## How we set the volume per atom of ZrNb3CN3 (Pm) by changing the biaxial strain in the (001) plane

The question was at which biaxial strain in the (001) plane the volume per atom of ZrNb3CN3 (Pm) would reach 11.498 Å³, within 0.030 Å³, and we answered it with CHGNet 0.3.0 calculations in the chgnet package. Only the settings -2.4, -1.2, 0, +1.2 and +2.4 % are admissible for the calculations.

We opened with a run at 0 %. It returned 11.359 Å³. At this point the value was too low. We knew that stretching a crystal usually gives it more volume, so we moved to +2.4 %, which gave 11.626 Å³. A straight line through the last two runs reached the target at about +1.2 %. The nearest setting available was +1.2 %, and it gave 11.490 Å³. This result was close enough to the target of 11.498 Å³, and the search ended after three runs.